The question is at which pressure the lattice parameter b of Mn2Ni2N (Cmmm) reaches 6.2753 Å, within 0.0080 Å. Calculations with MACE-MPA-0 in MACE 0.3.16 answer it. Runs can be carried out at 0, 3, 6 and 12 GPa and at no other settings.

The first setting tried is 0 GPa. The calculation gives 6.3591 Å.

The last value was too high. It is known that pressure usually shortens the lattice parameters. We therefore try 3 GPa. With this setting the result is 6.3161 Å.

A straight line through the last two runs reaches the target at about 5.8 GPa. The nearest available setting is 6 GPa. It gives 6.2738 Å.

The result falls inside the tolerance. The search is complete.